## Finding the biaxial strain in the (0001) plane that gives LaYO3 (P3m1) a chosen minimum direct gap

We ask at which biaxial strain in the (0001) plane the minimum direct gap of LaYO3 (P3m1) reaches 4.24 eV, within 0.01 eV, and answer with PBE calculations in SIESTA. We restrict the search to -1.2, 0, +1.2 and +2.4 %, since these are the only settings at which a run is possible.

We begin at 0 %, which gives 4.39 eV.
The result is above the target. To find the direction, we run at +2.4 % as well, and obtain 4.24 eV.
This result meets the target within the tolerance, and the search ends.